Calculations with LAK in VASP 6.6.1 were used to find the share of Mg replaced by Cd at which the band gap of Mg5ZnO6 (P31m) came to 1.210 eV, to within 0.100 eV. All crystals were taken in structures that had already been relaxed with PBEsol. Runs were available for 0, 20, 60, 80 and 100 %, and only for these.

The run at 80 % came first and yielded 0.897 eV. Too low so far. The direction could not be told from one run, so a run at 60 % was added, which gave 1.262 eV. The search ended here, since the result was within the tolerance.